The aim of this search is to identify, among 10 crystals of three elements, one whose basal-plane product of resistivity and mean free path equals 15.215 ×10⁻¹⁶ Ω m² to within 0.300 ×10⁻¹⁶ Ω m². Each candidate was calculated individually with VASP 6.6.1 at the PBEsol level. The table below gives the volume per atom of each candidate, taken from earlier calculations.

| candidate | volume per atom (Å³) |
|---|---|
| Ti2Ru3Mo (P4/mmm) | 14.198 |
| TiMoC (R3m) | 12.445 |
| SrFe2P2 (I4/mmm) | 15.853 |
| CrMoC2 (P-3m1) | 9.252 |
| La2CCl (R-3m) | 22.656 |
| Zr2CuSb3 (P-4m2) | 21.407 |
| LaNi2Ge2 (I4/mmm) | 16.882 |
| ZrVC2 (P4/mmm) | 10.840 |
| Zr2AlN (R-3m) | 16.122 |
| YTiGa (P4/nmm) | 20.932 |

For crystals of three elements, earlier calculations indicate that the basal-plane product of resistivity and mean free path is mostly larger where the volume per atom is larger. This relation informed the order in which candidates were examined. The calculation for ZrVC2, the first candidate, gives 12.564 ×10⁻¹⁶ Ω m². The value lies below the target. The next candidate, Ti2Ru3Mo, has a larger volume per atom of 14.198 Å³ and yields 8.637 ×10⁻¹⁶ Ω m². The calculation for Ti2Ru3Mo runs counter to the rule of thumb, indicating that factors other than the volume per atom also play a role. Being below the target, this result points to a larger volume per atom. Zr2CuSb3, with 21.407 Å³, was therefore calculated next and gives 15.892 ×10⁻¹⁶ Ω m². The last two results, connected by a straight line, point to a volume per atom of around 20.734 Å³. Of those remaining, YTiGa lies nearest at 20.932 Å³ and yields 15.094 ×10⁻¹⁶ Ω m². This crystal is therefore the one sought, and the search ends here.